### Finding a crystal with a wanted formation energy among crystals that contain titanium

Which of 14 crystals that contain titanium has a formation energy of -0.54 eV/atom, within 0.10 eV/atom? We calculate the formation energy for one candidate at a time with PBEsol in Quantum ESPRESSO 7.5. The table below shows the mean nearest-neighbour distance of each candidate, as found in earlier calculations.

| candidate | structure | mean nearest-neighbour distance (Å) |
|---|---|---|
| Ti2NiSi6 | Immm | 2.449 |
| MgTiO3 | R3m | 1.868 |
| Hf3TiN4 | P4/mmm | 2.172 |
| Ti2CuMo9 | C2/m | 2.649 |
| HfTi3Si4 | Pmc2_1 | 2.485 |
| ZrHf2TiN4 | Cmmm | 2.198 |
| TiSnPb2O6 | R3m | 2.070 |
| Ti4BS2N | P-3m1 | 2.235 |
| Ti3NbCo12 | Cmmm | 2.486 |
| ZrHf2TiSe8 | I-42m | 2.555 |
| TiSiO4 | C2/m | 1.812 |
| BaCaTi2O6 | Cmcm | 2.091 |
| SrCaTi2O6 | R3m | 2.008 |
| TiTaGe2 | Pmm2 | 2.703 |

For crystals that contain titanium, earlier results show that a larger mean nearest-neighbour distance mostly goes with a higher formation energy. This guides the choice.

First comes MgTiO3, with a result of -2.75 eV/atom. This lies below the target. We move to a larger mean nearest-neighbour distance and pick Ti2NiSi6 (2.449 Å). It gives -0.35 eV/atom. The value is too high. Next comes Ti4BS2N, whose mean nearest-neighbour distance is smaller, at 2.235 Å. It gives -1.50 eV/atom. This search found nothing. The target was -0.54 eV/atom. Read with the search rule, the results so far put the mean nearest-neighbour distance of the wanted crystal between 2.235 Å and 2.449 Å. No remaining candidate has a mean nearest-neighbour distance in that range. The nearest result was -0.35 eV/atom, for Ti2NiSi6.